Which of these 11 crystals of space group R3 comes to an effective hole mass of 1.96 mₑ, within 0.09 mₑ? Each is calculated in turn with PBE using Quantum ESPRESSO. Known from earlier work, the minimum direct gap of each candidate is shown below.

<table>
<tr><th>candidate</th><th>minimum direct gap (eV)</th></tr>
<tr><td>Al5GaN6</td><td>3.56</td></tr>
<tr><td>Mg2ZrTiS6</td><td>1.39</td></tr>
<tr><td>Sc2SnPbO6</td><td>2.35</td></tr>
<tr><td>LaGa2BiO6</td><td>3.20</td></tr>
<tr><td>MgHf2CdO6</td><td>3.61</td></tr>
<tr><td>CsNaPb2F6</td><td>3.96</td></tr>
<tr><td>MgTi2CdO6</td><td>3.31</td></tr>
<tr><td>AlGa2As3</td><td>0.50</td></tr>
<tr><td>MgZn5O6</td><td>1.16</td></tr>
<tr><td>LaYCr2O6</td><td>1.58</td></tr>
<tr><td>MgTeO</td><td>0.56</td></tr>
</table>

The choice of candidate follows a pattern seen earlier for crystals of space group R3. Where the minimum direct gap is larger, the effective hole mass is mostly larger as well. For LaYCr2O6, calculated first, the result is 5.13 mₑ. The last value is too high. A smaller minimum direct gap points to AlGa2As3, at 0.50 eV, which gives 0.11 mₑ. A straight line through the last two results puts the target at a minimum direct gap of about 0.90 eV. Of the remaining candidates, MgZn5O6 comes nearest, with 1.16 eV, and it gives 0.60 mₑ. The last value is too low. A larger minimum direct gap points to Mg2ZrTiS6, at 1.39 eV, which gives 0.63 mₑ. No crystal meeting the condition was found in four runs. Taken together with the guiding rule, the results narrow the wanted minimum direct gap to the interval between 1.39 eV and 1.58 eV. The untried candidates all lie outside it, so the search ends. The closest value obtained was 0.63 mₑ, for Mg2ZrTiS6.